# Reaching a target shear modulus in AlAs (zinc blende) by varying the share of As replaced by Sb

Goal: a shear modulus of 30.07 GPa for AlAs (zinc blende), within 0.50 GPa, by choosing the share of As replaced by Sb. Method: PBE+D3(BJ), run in SIESTA. Only the settings 0, 25, 50, 75 and 100 % are open to us.

We begin at 25 %. The result is 37.64 GPa. This value is too high. One run does not show which way to go. So a second run is made at 0 %, and it gives 40.32 GPa.

The last two runs define a straight line. That line hits the target at roughly 96 %. The run at 100 %, the nearest setting, gives 30.25 GPa. That result is close enough to the target of 30.07 GPa. The search stops here.